### Dependence of the mean nearest-neighbour distance of HgS (zinc blende) on share of S replaced by Se

For HgS (zinc blende), the share of S replaced by Se is sought that gives a mean nearest-neighbour distance of 2.656 Å to within 0.006 Å. Each setting is evaluated with SevenNet-0 in SevenNet 0.13.0. Because the runs were restricted to 0, 25, 50, 75 and 100 %, intermediate settings are not considered here.

Starting at 25 %, the calculation returns 2.621 Å. A second run at 50 % serves to find the direction, as the first value is too low. This run yields 2.638 Å. A straight line through the last two runs reaches the target at about 76 %. The nearest available setting is 75 %, which gives 2.655 Å. With this value inside the tolerance, no further runs are needed.